## A crystal with a target Debye temperature among crystals of space group P-4m2

The question is which of 12 crystals of space group P-4m2 has a Debye temperature of 269.4 K, within 10.0 K. The Debye temperature is calculated with MACE-MPA-0 in MACE, one candidate at a time.

Each candidate's mean atomic mass is known beforehand and listed here.

```
candidate,mean atomic mass (u)
Ga2PN,46.11
Cs2K3AgTeO2,72.29
Al2PN,24.74
Al2BiAs,84.47
Ti2MnAl2FePd2,59.17
GeSnPb2,151.44
Hf4Si2GeSnO16,50.73
Li4Cu2GeSb,43.66
In2PN,68.66
AlInAs2,72.91
V6NiSi,49.05
La5Y3H8O8,45.72
```

In earlier results for crystals of space group P-4m2, the Debye temperature was mostly lower where the mean atomic mass was higher. I took this as the guide for the search.

The first candidate is La5Y3H8O8, with a Debye temperature of 445.1 K. That is too high, so the next candidate has a higher mean atomic mass: Al2BiAs, at 84.47 u. It gives 221.6 K. A linear estimate through the last two results puts the mean atomic mass at about 76.18 u. The nearest remaining crystal, AlInAs2 at 72.91 u, gives 267.6 K. That meets the target of 269.4 K, and the search stops after three runs.